What we want is the pressure at which Al4GaIn3O12 (R3) has a density of 5.79 g/cm³, give or take 0.03 g/cm³. To find it, we run MACE-MPA-0 calculations in MACE 0.3.16. Before guessing, remember that the setting can only be 0, 5, 10 and 20 GPa, because those are the runs we are able to do.

Our first run is at 10 GPa, and it returns 6.07 g/cm³. With the value too high, and given that pressure raises the density, the next setting to try is 5 GPa. It gives 5.93 g/cm³. A straight line through the last two runs hits the target at about 0.0 GPa. The nearest available setting is 0 GPa, and there we get 5.77 g/cm³. Here the result is inside the tolerance, and the search is done after three runs.